The search determines the share of Si replaced by Ga at which the lattice parameter c of CaAl2Si2 (P-3m1) reaches 6.9898 Å to within 0.0090 Å, using PBEsol calculations in GPAW. Values exist only at 0, 8.33, 16.67 and 25 %, with no intermediate settings.

A first calculation at 8.33 % yields 7.0354 Å.

The result exceeds the target, and a single run fixes no direction, so a trial at 25 % is made, giving 7.1601 Å.

A straight line through the last two runs reaches the target at about 2.2 %, and the nearest available setting, 0 %, gives 6.9868 Å.

The target is reached at 0 %, with 6.9868 Å, after three runs.

The following table lists all runs in chronological order.

| share replaced (%) | c (Å) |
|---|---|
| 8.33 | 7.0354 |
| 25 | 7.1601 |
| 0 | 6.9868 |